To identify which of 10 crystals of four elements has a band gap of 2.585 eV, within 0.200 eV, candidates are calculated singly with r2SCAN in VASP. Known values of mean atomic mass for all candidates are given below.

| candidate | structure | mean atomic mass (u) |
|---|---|---|
| TaNbW2As8 | Cm | 103.41 |
| Ba2SrTi3O9 | Pm | 43.32 |
| BaNa2IN | P4/mmm | 64.84 |
| CsRbZrF6 | P-3m1 | 47.07 |
| TaVSiC | R3m | 68.00 |
| LaTaPb2O6 | C2/m | 83.03 |
| KZr2AlO6 | Pmmm | 34.45 |
| Co3Pd2RuSi3 | Amm2 | 63.88 |
| Sc2AsPO8 | I-4m2 | 26.98 |
| BaCaSn2O6 | Amm2 | 51.08 |

Earlier results for crystals of four elements show that a higher mean atomic mass mostly comes with a smaller band gap. This trend guides the choice of candidates. First, BaCaSn2O6 is calculated. Its band gap is 1.944 eV. This is below the target, so the next candidate has a lower mean atomic mass: Ba2SrTi3O9, with a mean atomic mass of 43.32 u. It gives 2.439 eV. This lies inside the tolerance, which identifies this crystal as the one sought.